**Finding the pressure that gives SiO2 (I-42d) a target minimum direct gap**

The task is to find the pressure at which SiO2 (I-42d) has a minimum direct gap of 6.80 eV, to within 0.04 eV. The minimum direct gap is calculated with PBE+D3 in GPAW 26.7.0. The crystal structures were relaxed beforehand with r2SCAN. The available settings are 0, 2, 4 and 8 GPa, and no other values can be run.

At 0 GPa, the first calculation gives 5.94 eV. Next comes 4 GPa, which gives 6.46 eV. It is chosen because the first run, made at the extreme setting, gave a value that was too low, so only settings on the opposite side are left to try.

A linear estimate based on the last two runs gives about 6.6 GPa. Running at the nearest setting, 8 GPa, yields 6.78 eV. No more runs are needed, since this result is within the tolerance of the target.